This entry searches 9 crystals that contain lead for one whose density of states near the Fermi level is 0.273 states/eV per atom to within 0.010 states/eV per atom. Candidates are calculated one after another with LAK, using VASP. Atomic positions and cells were taken from a prior relaxation with LDA.

The candidates are listed below together with their known mean atomic mass.

| candidate | mean atomic mass (u) |
|---|---|
| SiSnPb3 (R3m) | 154 |
| ZrTiPb2 (Pmma) | 138 |
| CdPbPF (P-6m2) | 92 |
| Sr2NbPbO6 (P4/mmm) | 57 |
| Pd3PbTe4 (Pmmm) | 130 |
| Mg2PbPBr3 (P4/mmm) | 75 |
| GeSnPb2C2 (P3m1) | 105 |
| BaPbH4 (P-6m2) | 58 |
| GePb5C4 (R3m) | 116 |

The choice is guided by earlier results for crystals that contain lead, in which the mean atomic mass and the density of states near the Fermi level mostly rise together.

The search opens with BaPbH4, for which the result is 0.037 states/eV per atom.

As the result is too low, the search moves to a higher mean atomic mass and takes Pd3PbTe4 (130 u), which comes out at 0.297 states/eV per atom.

By a linear estimate from the last two results, the target corresponds to a mean atomic mass near 123 u. The closest remaining candidate is GePb5C4 (116 u), which yields 0.172 states/eV per atom.

After three runs, the closest result remains that of Pd3PbTe4, at 0.297 states/eV per atom. The search rule and the values obtained so far indicate that the wanted crystal has a mean atomic mass between 116 u and 130 u, and as no untried candidate lies in that range, the search ends without a match.